Which of 14 crystals that contain gallium has a minimum direct gap of 1.03 eV, within 0.08 eV? We calculate the minimum direct gap for one candidate at a time with PBE in Quantum ESPRESSO 7.5. The table gives the known mean atomic mass of each candidate.

```json
[
  {"candidate": "ScTa2GaO8", "structure": "Imm2", "mean atomic mass (u)": 50.4},
  {"candidate": "ScGaN2", "structure": "Pmmn", "mean atomic mass (u)": 35.7},
  {"candidate": "Sc5Ga2N7", "structure": "R-3m", "mean atomic mass (u)": 33.0},
  {"candidate": "GaAl3N4", "structure": "R-3m", "mean atomic mass (u)": 25.8},
  {"candidate": "Zn2Ga2O5", "structure": "P6_3/mmc", "mean atomic mass (u)": 38.9},
  {"candidate": "GaInCu2O4", "structure": "Pmma", "mean atomic mass (u)": 47.0},
  {"candidate": "Sc3Ga2N5", "structure": "R-3m", "mean atomic mass (u)": 34.4},
  {"candidate": "GaCuO2", "structure": "Pna2_1", "mean atomic mass (u)": 41.3},
  {"candidate": "LaScGaN3", "structure": "P3m1", "mean atomic mass (u)": 49.3},
  {"candidate": "Al2GaP3", "structure": "Cmc2_1", "mean atomic mass (u)": 36.1},
  {"candidate": "Ga5As3P2", "structure": "I-4m2", "mean atomic mass (u)": 63.5},
  {"candidate": "Y2Sc3Ga2N7", "structure": "Imm2", "mean atomic mass (u)": 39.3},
  {"candidate": "Al3GaAs2P2", "structure": "Pmm2", "mean atomic mass (u)": 45.3},
  {"candidate": "Al4GaSb5", "structure": "I-4", "mean atomic mass (u)": 78.6}
]
```

Earlier results on crystals that contain gallium show mean atomic mass and minimum direct gap moving in opposite directions in most cases. So a higher mean atomic mass points to a smaller minimum direct gap. Sc5Ga2N7 is tried first. Its minimum direct gap is 1.38 eV. The value is too high. Next comes Zn2Ga2O5, whose mean atomic mass is higher, at 38.9 u. It gives 1.05 eV. This crystal fits. No further candidate is needed.